I wanted the biaxial strain in the (10-10) plane at which Zn5Te3Se2 (R3m) has a mean nearest-neighbour distance of 2.552 Å, to within 0.002 Å. To find it, I ran Stillinger-Weber in LAMMPS 22 Jul 2025. Runs are possible at -2, -1, 0, +1 and +2 % and at no other settings.

I started at 0 %, which gives 2.537 Å.

The result so far is too low. Since stretching a crystal usually moves its atoms apart, I moved to +1 %, which gives 2.545 Å.

A straight line through the last two runs reaches the target at about +1.9 %. The nearest setting available is +2 %, which gives 2.553 Å.

This meets the target of 2.552 Å within the tolerance, and I stopped after three runs.